## Finding the strain along [001] under uniaxial stress that gives TiN (rock salt) the wanted volume per atom

Which strain along [001] under uniaxial stress gives TiN (rock salt) a volume per atom of 9.585 Å³, within 0.007 Å³? Calculations with MEAM in LAMMPS 22 Jul 2025 settle this. Only -0.8, 0, +0.8 and +1.6 % are available as settings for the runs.

Our first run uses 0 % and returns 9.542 Å³. So far the result is too low. We know that stretching a crystal usually gives it more volume, so the next run uses +1.6 % and gives 9.639 Å³. Fitting a straight line to the last two runs puts the target near +0.71 %. We take +0.8 %, the closest setting, which yields 9.590 Å³. The result falls within the tolerance, and we stop after three runs.